For CrWB8 (C2/m), I want to know at which biaxial strain in the (010) plane the volume per atom equals 8.26 Å³ to within 0.01 Å³. I run UPET with PET-OMat-S at a series of settings to find out. My runs are restricted to 0, +0.8, +1.6 and +2.4 %.

At 0 % I get 8.06 Å³. The value so far was too low. Since stretching a crystal usually gives it more volume, I moved to +1.6 %, on the side this points to, and obtained 8.26 Å³. With that, the target of 8.26 Å³ is met within the tolerance, after two runs in total.